At which pressure does the lattice parameter b of AlMoB (Cmcm) reach 13.863 Å, give or take 0.010 Å? Calculations with r2SCAN in VASP 6.6.1 can answer that. The choice is limited to the settings that can actually be calculated, namely 0, 5, 10 and 15 GPa.

To begin with, a run at 0 GPa gives 13.968 Å. The value so far is too high. Since pressure usually shortens the lattice parameters, the next setting to try is 10 GPa, which gives 13.759 Å. On a straight line through the last two points, the target sits at about 5.0 GPa. The closest setting available is 5 GPa, with a result of 13.857 Å. With this result inside the tolerance, the search is complete after three runs.

The following table gathers the runs from start to finish, in the order they were made.

\begin{tabular}{lr}
\hline
pressure (GPa) & b (Å) \\
\hline
0 & 13.968 \\
10 & 13.759 \\
5 & 13.857 \\
\hline
\end{tabular}